Screening crystals of space group P-4m2 for band gap

Among 12 crystals of space group P-4m2, the one sought has a band gap of 1.237 eV, allowing 0.100 eV. Its band gap is obtained candidate by candidate with mBJ in VASP. All structures were first relaxed with PBEsol.

The table lists the candidates with their known mean atomic masses.

```
candidate,mean atomic mass (u)
MgCdO2,42.18
AlBAs2,46.91
ScGaN2,35.67
InAlN2,42.45
MgHgO2,64.22
AlBSb2,70.33
AlBP2,24.93
Zr2HfGeO8,46.80
ZrTiO4,33.85
YAlN2,35.98
AlBN2,16.45
ScTaO4,48.32
```

Within crystals of space group P-4m2, earlier results link a higher mean atomic mass to a smaller band gap in most cases, which guides the choice of candidates. Starting with AlBP2 gives 1.406 eV. Too high a value calls for a higher mean atomic mass. The candidate ZrTiO4, with 33.85 u, is calculated next and gives 3.411 eV. ZrTiO4 does not follow the rule of thumb: its result lies further from the target. The mean atomic mass is only part of the picture. Since the result exceeds the target, MgHgO2 follows, its mean atomic mass being higher at 64.22 u. The result is 1.254 eV. This crystal matches the target of 1.237 eV and is the one that was looked for. The search ends after three runs.